# Tuning the volume per atom of AlIr (P3m1) by biaxial strain in the (0001) plane

To see at which biaxial strain in the (0001) plane AlIr (P3m1) attains a volume per atom of 14.02 Å³, within 0.03 Å³, we run a sequence of calculations with PBE in the unnamed code. We should keep in mind that runs can only be made at the following settings: -3, -2, -1 and 0 %.

A first run at -1 % yields 14.42 Å³.

The value so far is too high. Since stretching a crystal usually gives it more volume, the next setting should lie on the side this indicates, and so we take -3 %, which gives 14.01 Å³.

The result is close enough to the target of 14.02 Å³, and no further runs are needed.